The task is to find the strain along [0001] under uniaxial stress at which RbLuSe2 (R-3m) has a uniaxial stress of 0.87 GPa, within 0.20 GPa. The calculations are carried out with PBE in VASP 6.6.1. Calculations are possible at -3, -1.5, +1.5 and +3 %, but not at any setting in between.

We start at +3 %, which gives 1.76 GPa. The current value is too high, and more stretching needs more tensile stress. This points towards -1.5 %, where the result is -0.89 GPa. A straight line through the last two runs reaches the target at about +1.5 %. The nearest available setting is +1.5 %, which gives 0.89 GPa. As this falls within the tolerance, we stop the search, having made three runs in total.